## Finding the share of Na replaced by Li that gives Na3Ag2F5 (Immm) the wanted formation energy

This search looks for the share of Na replaced by Li at which the formation energy of Na3Ag2F5 (Immm) hits −2.0131 eV/atom to within 0.0010 eV/atom, using PBE as implemented in VASP 6.6.1. Only 0, 33.3, 66.7 and 100 % are available as settings for a run.

Starting point: 0 %, which gives −2.0041 eV/atom. With the first run at an end of the range and its value too high, there is just one side left to search. Next in line is 66.7 %, giving −2.0167 eV/atom. A straight line through the last two runs reaches the target at about 48 %. The nearest setting we can use is 33.3 %, and it gives −2.0130 eV/atom. This is close enough to the target of −2.0131 eV/atom, and the search stops after three runs.